### Finding the biaxial strain in the (001) plane that gives LiPd (CsCl type) its desired density

Calculations with PBEsol, performed in CP2K 2026.2, are used to locate the biaxial strain in the (001) plane at which LiPd (CsCl type) has a density of 7.410 g/cm³, within 0.008 g/cm³. Calculations are available only at the following settings: -1, 0, +1 and +2 %.

The first run, at 0 %, gives 7.367 g/cm³. It is well established that stretching a crystal usually lowers its density. As the current result was too low, the setting -1 % was the sensible next choice, and it returned 7.408 g/cm³. The value is acceptably close to 7.410 g/cm³, and no further runs are required.